# Finding the biaxial strain in the (110) plane that gives AlAs (zinc blende) a set band gap

The question is which biaxial strain in the (110) plane brings the band gap of AlAs (zinc blende) to 1.444 eV, within 0.020 eV. Each run uses r2SCAN in VASP. Available settings for runs: -2.4, -1.6, -0.8 and 0 %, and none in between.

A first calculation at 0 % yields 1.805 eV. The first run used the extreme setting and gave a value that is too high, so only settings on one side remain. The next is -0.8 %, which gives 1.709 eV. On a straight line through the last two points, the target lies at about -3.01 %. A run at the nearest setting, -2.4 %, gives 1.435 eV. That is close enough to 1.444 eV, within tolerance, so no further run is made.

Every run described, listed in order:

```
strain (%)  band gap (eV)
0                   1.805
-0.8                1.709
-2.4                1.435
```